To find the biaxial strain in the (001) plane that brings the volume per atom of GaSb (zinc blende) to 28.276 Å³ within 0.040 Å³, a series of r2SCAN calculations was run in VASP. Calculations are, however, available only at -2.4, -1.6, -0.8 and 0 %, so the answer must be drawn from these settings alone.

We begin at 0 %, which gives 28.834 Å³. Because stretching a crystal usually gives it more volume, a value that is too high indicates which side of the range to explore. The next run, at -0.8 %, yields 28.569 Å³. A linear estimate from the last two points places the target near -1.68 %, so the next run is at -1.6 %, the closest setting available. It gives 28.296 Å³. With the target met to within the tolerance, nothing further is required.